Our aim is a volume per atom of 21.805 Å³ for CuAuSn2 (P-6m2), within 0.040 Å³, by choosing the biaxial strain in the (0001) plane. We find the right setting through MACE-MPA-0 calculations done with MACE 0.3.16. Keep in mind that runs are possible at -1.6, -0.8, 0, +0.8 and +1.6 % and at no other settings.

We begin at 0 %, which gives 21.605 Å³. We know that stretching a crystal usually gives it more volume. With the current value too low, this points to +1.6 % as the next setting, and the run there gives 22.033 Å³. A linear estimate from the last two runs points to about +0.75 %. The nearest setting we can use is +0.8 %, and it gives 21.812 Å³. This value is close enough to the target, so the search is finished.